### Screening crystals of space group Immm by volume per atom

Our goal is a volume per atom of 10.892 Å³, within 0.500 Å³, among 9 crystals of space group Immm. We compute the volume per atom of one candidate after another with LDA in CP2K 2026.2. Below we list the mean atomic mass of the candidates, known beforehand.

```
candidate   mean atomic mass (u)
SiSn3O8                    42.68
Co4NiSi10                  38.35
Cr3B4                      28.46
CsKAg2O2                   69.96
Sc4InN5                    36.47
Mg5Zn2Se7                  57.51
Mg3Zn2O5                   28.37
ZnCd2Br4F2                 71.98
Y2AlN3                     41.14
```

Among crystals of space group Immm, a higher mean atomic mass mostly goes with a larger volume per atom, according to earlier results. This guides our next pick. First we calculate Cr3B4, which gives a volume per atom of 7.579 Å³. The result falls short, so we pick Sc4InN5, whose mean atomic mass is higher at 36.47 u. We obtain 11.190 Å³. This crystal meets the requirement, and we end the search.